Looking through crystals that contain scandium for a set mean nearest-neighbour distance

Among 12 crystals that contain scandium, we look for a mean nearest-neighbour distance of 2.8913 Å, within 0.0300 Å. Calculations with rev-vdW-DF2 in CP2K 2026.2 handle one candidate at a time.

The mean atomic mass of each candidate is known in advance, as the table shows:

```
candidate           mean atomic mass (u)
Sc3PbC (Pm-3m)                     70.82
ScNbBr2N2 (P-6m2)                  54.28
ScGe4Bi3Te10 (Pm)                 124.36
ScNbS4 (P2/m)                      44.35
LuScS2 (P4/mmm)                    71.01
NaLiSc2S4 (P4/mmm)                 31.01
ScPd2Sn (Heusler)                  94.13
Ba2ScNbO6 (Fm-3m)                  50.85
Sc2AlAg (F-43m)                    56.19
Sc2AlInN4 (P2/m)                   35.97
ScCo2Si2 (I4/mmm)                  43.80
ScGaN2 (R-3m)                      35.67
```

Among crystals that contain scandium, a higher mean atomic mass usually goes with a larger mean nearest-neighbour distance. The search uses this as a guide.

We start with ScPd2Sn. The calculation gives 2.8551 Å.

The result is too low. The next pick is ScGe4Bi3Te10, with a higher mean atomic mass of 124.36 u. It returns 2.8770 Å.

It lies within the tolerance, so this is the crystal that was sought. The search took two runs.